Search for a target maximum atomic spin moment among crystals that contain aluminium

The aim is to find which of 13 crystals that contain aluminium has a maximum atomic spin moment of 3.35 μB, within 0.20 μB. The maximum atomic spin moment is calculated with PBE+U in VASP, one candidate at a time.

The table below lists the volume per atom of each candidate, taken from earlier calculations.

```
candidate    structure  volume per atom (Å³)
Mg2VAlO5            Cc                 10.86
Al2CoF9           Cmcm                 13.44
GdAl3B3       P6_3/mmc                 14.99
VAl7Bi4O18          P2                 12.63
EuAl4Co           Pmma                 18.32
AlFe3B6O15          R3                 11.19
NaCrAlO4         P2_13                 16.05
Na2AlCoF7         Imma                 12.51
NaAlNiF6          P321                 11.56
Gd3Al8Rh3         Immm                 18.93
EuAl4Ga2Pt6       Immm                 16.91
EuAl9Fe3          C2/m                 15.46
Gd6Al4Pt13       Im-3m                 19.17
```

For crystals that contain aluminium, earlier results show a general trend: where the volume per atom is larger, the maximum atomic spin moment is mostly larger. This trend guides the choice. For the first candidate, EuAl4Ga2Pt6, the calculated maximum atomic spin moment is 6.70 μB. The result lies above the target, so the search turns to VAl7Bi4O18, whose volume per atom of 12.63 Å³ is smaller. Its calculated value is 1.88 μB. A linear estimate from the last two results suggests a volume per atom of roughly 13.94 Å³. The closest remaining candidate is Al2CoF9 (13.44 Å³), which yields 3.27 μB. This is close enough to the target of 3.35 μB, and the search among the crystals ends here.